The search covers 9 films with (110) faces, and ends when a candidate with an ionisation energy of 4.492 eV, within 0.070 eV, is found. Each PBE+D3(BJ) calculation is done in SIESTA.

Earlier calculations give the following band gap for the candidates:

```
candidate     crystal structure                    film  band gap (eV)
Rb2KCl3(110)                  –  8 Å, Rb at the surface           4.69
SnC(110)            zinc blende         8.9 Å, H-capped           1.83
CaGeN2(110)               I-42d                   3.8 Å           1.50
AlP(110)            zinc blende                   3.9 Å           2.20
KCl(110)                      –   8 Å, K at the surface           4.54
KNa2Cl3(110)                  –  8 Å, Na at the surface           3.51
InP(110)            zinc blende                  12.5 Å           1.17
Li2O(110)          antifluorite                   4.9 Å           3.18
Ba2AgSb(110)            Heusler                   8.9 Å           0.17
```

The choice is guided by earlier results for films with (110) faces: in these, the ionisation energy is mostly higher where the band gap is larger.

The first calculation, for Li2O(110), gives an ionisation energy of 4.664 eV.

As the result is too high, the search moves to a smaller band gap, choosing SnC(110) (1.83 eV). This gives 4.519 eV.

With this result the crystal sought has been found, and the search ends.